At which biaxial strain in the (11-20) plane does the in-plane stress of Al2GaAs3 (P3m1) reach 1.1 GPa within 0.2 GPa? Determined by calculations with GFN1-xTB in tblite. Runs are possible only at -2, -1, +1 and +2 %.

The first run, at -2 %, gives -2.4 GPa. The value so far is too low. Since more stretching needs more tensile stress, the next setting is -1 %, which gives -1.2 GPa. A straight line through the last two runs reaches the target at about +0.9 %. The nearest available setting, +1 %, gives 1.2 GPa. That matches 1.1 GPa within tolerance, and the search stops here, after three runs.